At which biaxial strain in the (001) plane does Ga2S3 (Cc) have an electronic permittivity of 5.54, within 0.01? To find out, we run r2SCAN calculations in the unnamed code at several settings. Here the available settings are -1.2, 0, +1.2 and +2.4 %, and results exist for no others.

Starting at +2.4 %, the result is 5.32. We started at one end of the available settings, and the value there is too low. Only the settings on the opposite side can help, so the next run uses 0 % and yields 5.46. Taking the last two runs as points on a straight line puts the target at roughly -1.4 %. Running at -1.2 %, as near to that as the settings allow, gives 5.55. The result agrees with 5.54 to within the tolerance, and no further runs are needed.